A crystal with a chosen work function from among films with (110) faces that contain tungsten

Among 12 films with (110) faces that contain tungsten, we look for a work function of 4.99 eV, allowing 0.03 eV. Candidates are calculated one after another with r2SCAN in VASP 6.6.1.

We start from the mean nearest-neighbour distance of the candidates, as found in earlier calculations.

```
candidate      crystal structure    film  mean nearest-neighbour distance (Å)
TaW(110)                    Cmme   6.6 Å                                2.656
Ta2W2Mo3(110)               C2/m   4.4 Å                                2.520
WSi2(110)                 I4/mmm   9.1 Å                                2.517
CuPt2W(110)               P4/mmm   7.8 Å                                2.654
AuW(110)               CsCl type   4.5 Å                                2.699
NbWGe4(110)                 C2/m  12.4 Å                                2.663
WB(110)                 I4_1/amd   5.5 Å                                2.066
W6C5(110)                   C2/m  13.1 Å                                2.070
WAs(110)                  I4_1md   5.9 Å                                2.521
VWSi2Ge2(110)             P4/mmm   4.6 Å                                2.520
WSnTe4(110)                 Imma   8.4 Å                                2.702
VWGe4(110)                  C2/m   9.1 Å                                2.607
```

In earlier results for films with (110) faces that contain tungsten, candidates with a larger mean nearest-neighbour distance were mostly those with a larger work function. This informs which one we try next.

We start with VWSi2Ge2(110), which gives 4.52 eV. Since the value falls short, we try WSnTe4(110), whose mean nearest-neighbour distance is larger at 2.702 Å. It gives 5.09 eV. Fitting a straight line to the last two results gives a mean nearest-neighbour distance near 2.670 Å. Running NbWGe4(110), at 2.663 Å, yields 4.90 eV. A linear estimate from the last two points suggests a mean nearest-neighbour distance near 2.681 Å. Of those left, AuW(110), at 2.699 Å, comes closest and yields 4.98 eV. With this result the crystal meets the target of 4.99 eV, and we stop after four runs.